### Tuning the band gap of MgZn4O5 (I-4) by thickness of a film with (100) faces

For MgZn4O5 (I-4), the thickness of a film with (100) faces is varied until the band gap comes to 1.12 eV within 0.01 eV. Method: PBEsol, program: Quantum ESPRESSO 7.5. Runs are possible only at the following settings: 3.6, 7.2, 10.8 and 14.4 Å.

A first run at 3.6 Å gives 1.49 eV. 7.2 Å was chosen next, because the first run, made at one end of the range, had given a value that was too high and left settings on only one side. It gave 1.32 eV.

Since the last step fell short, the setting is moved on to 14.4 Å, which gives 1.12 eV. The result lies within the tolerance of the target, so the search was ended after three runs.